## Search over share of Al replaced by In for a chosen density of Al2AsN (P3m1)

This section searches for the share of Al replaced by In at which Al2AsN (P3m1) has a density of 4.374 g/cm³, within 0.100 g/cm³. The runs use PBE in VASP 6.6.1. Results are available for 0, 25, 50, 75 and 100 %, and nowhere in between.

First, at 75 %: 5.531 g/cm³. One run cannot show the direction, and this one came out too high. The next run, at 100 %, gives 5.938 g/cm³. A straight line through the last two runs reaches the target at about 4 %. The nearest available setting is 0 %, which gives 3.634 g/cm³. By a linear estimate from the last two runs, the target lies at about 32 %. Running at 25 %, the nearest available setting, gives 4.331 g/cm³. Since this lies within the tolerance of the target, no further runs are needed.

In the order in which they were made, the runs described above are as follows.

| share replaced (%) | density (g/cm³) |
|---|---|
| 75 | 5.531 |
| 100 | 5.938 |
| 0 | 3.634 |
| 25 | 4.331 |